Which of these 9 crystals of three elements has a volume per atom of 12.7 Å³, within 0.6 Å³? The volume per atom is calculated with MACE-MPA-0+D3(BJ) in MACE, one candidate at a time. To guide the choice, the mean atomic mass is known for all candidates:

```
candidate  structure  mean atomic mass (u)
Zn5CdO6           Cm                    45
CaZn3O4         Pmm2                    38
HfSeS           C2/m                    97
Ca4As2O       I4/mmm                    47
Zr3GeO8        P-4m2                    40
NbInO4          Pban                    45
MnCdSe2          R3m                    81
Al3GaO6          R32                    25
SnPbI6            R3                   136
```

As a guide, earlier results show that crystals of three elements with a higher mean atomic mass mostly have a larger volume per atom.

First up is HfSeS, with a result of 22.7 Å³. To bring the value down, a crystal with a lower mean atomic mass is needed. Ca4As2O, with a mean atomic mass of 47 u, gives 22.4 Å³. That is above the target. Next comes Al3GaO6, with a lower mean atomic mass of 25 u, and it gives 8.9 Å³. A linear estimate based on the last two results gives a mean atomic mass of about 31 u. Since CaZn3O4 is nearest among those left, at 38 u, it is calculated next and gives 13.3 Å³. This is the crystal that was being looked for, so the search ends here.